Which of 11 sheets that contain titanium has a density of states near the Fermi level of 0.32 states/eV per atom, within 0.01 states/eV per atom? Candidates are calculated one after another with LDA in GPAW 26.7.0. Known values of the mean nearest-neighbour distance from earlier calculations are collected for all candidates here.

```
candidate                     form  mean nearest-neighbour distance (Å)
TiSnSeS3              single layer                               2.4550
TiTeSe                single layer                               2.5727
Ti2Se3S               single layer                               2.4411
TiSe2      turned 180°, Se over Ti                               2.5121
TiSnSe2S2             single layer                               2.4765
TiVP2S6               single layer                               2.1248
TiWSe4                single layer                               2.5057
TiSnS4                single layer                               2.4388
TiSeS                 single layer                               2.4211
Ti3Se5S               single layer                               2.4623
TiTe2                 single layer                               2.7183
```

The choice is guided by earlier results for sheets that contain titanium: those with a larger mean nearest-neighbour distance mostly have a higher density of states near the Fermi level.

A first calculation, for TiTe2, yields 0.50 states/eV per atom. Too high a value calls for a smaller mean nearest-neighbour distance. The candidate TiSe2, with 2.5121 Å, is calculated next and gives 0.32 states/eV per atom. Here the crystal that was looked for is found, and no further candidates are needed.